Selecting from crystals of space group P4mm that contain platinum by Debye temperature

Exercise: which of 12 crystals of space group P4mm that contain platinum has a Debye temperature of 328.7 K, within 3.0 K? The Debye temperature is calculated one candidate at a time with EAM in LAMMPS 22 Jul 2025.

The candidates and their known mean atomic masses:

| candidate | mean atomic mass (u) |
|---|---|
| FeNi3Pt4 | 127 |
| Co3Pd3Pt2 | 111 |
| Fe6Co6NiPt | 67 |
| CoNi4Pd2Pt | 88 |
| Fe2Co3Cu2Pt7 | 127 |
| Co3Ni3Pt2 | 93 |
| Co3Cu3Pt2 | 95 |
| Fe2Ni3Pt3 | 109 |
| Fe2Pd3Pt3 | 127 |
| Ni3PdPt4 | 133 |
| Co2NiCu4Pt | 78 |
| Co3NiCu5Pt | 75 |

The choice is guided by a trend seen in earlier results for crystals of space group P4mm that contain platinum: a higher mean atomic mass mostly comes with a lower Debye temperature. For Ni3PdPt4, the first candidate, the calculation gives 275.6 K. The result is below target, so a lower mean atomic mass is called for. Co3Cu3Pt2 has 95 u and comes out at 291.2 K. The result falls short of the target. We therefore choose Co3NiCu5Pt, whose mean atomic mass is lower (75 u), and obtain 348.0 K. Linear estimate from the last two points: a mean atomic mass of about 82 u. The closest remaining candidate is Co2NiCu4Pt, at 78 u, which gives 327.0 K. The result meets the target of 328.7 K, so this is the crystal that was looked for.